Matching a wanted effective electron mass among crystals of space group P4/mmm

We have 13 crystals of space group P4/mmm and want one with an effective electron mass of 0.24 mₑ, allowing 0.02 mₑ. Calculations with PBEsol in GPAW are made for one candidate at a time. We start from values of band gap that were already calculated for every candidate:

```
candidate	band gap (eV)
NaTlCl2	2.7
CsRbCa2Cl6	5.1
LaH2F	1.9
Cs2LiBiBr6	0.6
KZr2BiO6	2.1
K4HF3	3.6
CsRbPb2F6	2.6
SrHfAl2O6	2.1
HfSn3O6	1.7
SrCaTi2O6	1.9
Mg2ZrHfO6	0.8
HfGeSO2	0.5
HfSnSO2	0.6
```

To choose the next candidate, we use a trend seen in earlier results for crystals of space group P4/mmm: where the band gap is larger, the effective electron mass is mostly larger as well.

1. The search opens with LaH2F. Its effective electron mass is 0.91 mₑ.
2. The value lies above the target. Moving to a smaller band gap, we calculate HfGeSO2, whose band gap is 0.5 eV, and get 0.17 mₑ.
3. This is too low, so we turn to a crystal with a larger band gap: Mg2ZrHfO6, whose band gap is 0.8 eV. It gives 0.24 mₑ.

The search is finished, since this crystal comes close enough to 0.24 mₑ. It took three runs.